Let's find, for SiO2 (P3_221), the pressure at which the density is 2.79 g/cm³, allowing 0.02 g/cm³ either way. The calculations are done with PBEsol in the unnamed code. Here the choice is fixed in advance: a run is possible at 0, 1.5, 3 and 6 GPa and at no other setting.

Starting with 0 GPa, the result is 2.59 g/cm³. We are too low at this point. The physics helps here: pressure raises the density. So we move to 1.5 GPa, and that gives 2.70 g/cm³.

A linear estimate from the last two runs points to about 2.7 GPa. Taking the nearest available setting, 3 GPa, we get 2.80 g/cm³. Here the result is inside the tolerance, and the search is done after three runs.